Using CP2K 2026.2 with PBE+D4, we search for the biaxial strain in the (001) plane that gives CaCl2 (fluorite) a band gap of 4.73 eV, accepting any result within 0.01 eV of this value. Only the settings 0, +1, +2 and +3 % are admissible in the runs, which means that the search proceeds over these values alone.

At 0 %, the starting point of the search, the result is 4.85 eV. With the first run placed at the outermost setting and its result above the target, every remaining candidate lies on one side. The next step is +2 %, and it gives 4.73 eV. That is close enough to the target, so the search stops at this point, having taken two runs.